This search targets a shear modulus of 56 GPa, within 6 GPa, among 14 crystals of three elements. Each candidate is calculated separately with PET-MAD-S 1.6 in UPET 0.3.1.

Below, each candidate is given with its volume per atom from prior calculations.

```
candidate     structure  volume per atom (Å³)
RbYS2              R-3m                 27.44
W2MoC3              R32                 10.48
Li6CdCl8          Fm-3m                 18.55
TiPdSn     half-Heusler                 19.63
HfPtSi             Pnma                 16.00
Cd2PI              P3m1                 31.88
NaLiCl2          P4/mmm                 19.63
NbWSi4             C2/m                 13.90
Zr4TiC5            C2/m                 12.60
ZrMoN2            P-3m1                 11.26
Hf3Pt4Si             Pm                 17.74
Al4AsP3            Pmm2                 21.09
Si14GeSn           Amm2                 21.11
Ga2BP3             P3m1                 17.23
```

Earlier results for crystals of three elements show that a larger volume per atom mostly goes with a lower shear modulus, which guides the choice of candidates.

First, Zr4TiC5 is calculated, yielding 159 GPa.

The value is too high. Next comes Si14GeSn, with a larger volume per atom of 21.11 Å³, giving 51 GPa.

The search ends with Si14GeSn, whose result of 51 GPa matches 56 GPa after two runs.